Finding the pressure at which Li2AuSn (F-43m) attains a chosen minimum optical phonon frequency

I sought the pressure at which the minimum optical phonon frequency of Li2AuSn (F-43m) reaches 139.0 cm⁻¹ within 3.0 cm⁻¹, using PBEsol calculations in VASP. Calculations can be carried out only at the following settings: 0, 4, 8 and 16 GPa.

I began at 0 GPa and obtained 116.4 cm⁻¹.

My first run, at an end of the range of settings, fell short of the target. With every remaining setting on one side of it, I continued with 8 GPa and obtained 146.4 cm⁻¹.

The target lies between the results at 0 GPa and 8 GPa, so I next ran at 4 GPa, between the two, and obtained 132.8 cm⁻¹.

Neither 4 GPa nor 8 GPa brought the result within the tolerance, although these adjacent settings bracket the target of 139.0 cm⁻¹. The best of the two is 4 GPa, at 132.8 cm⁻¹. By linear interpolation, the target would be met at approximately 5.8 GPa.

All runs described above are collected below in the order in which they were made.

| pressure (GPa) | min. optical phonon at Γ (cm⁻¹) |
|---|---|
| 0 | 116.4 |
| 8 | 146.4 |
| 4 | 132.8 |